Question: at which biaxial strain in the (0001) plane does ReMoSe2S2 (P-6m2) reach a volume per atom of 18.671 Å³, to within 0.010 Å³? The answer comes from rev-vdW-DF2 calculations run in VASP. We only have calculations at 0, +0.5, +1 and +1.5 %, so those are the settings to choose from.

The first run, at +0.5 %, gives 18.771 Å³. So far the result is too high. We know that stretching a crystal usually gives it more volume, so the search moves to 0 %. That run gives 18.676 Å³. That result is within the tolerance, which ends the search.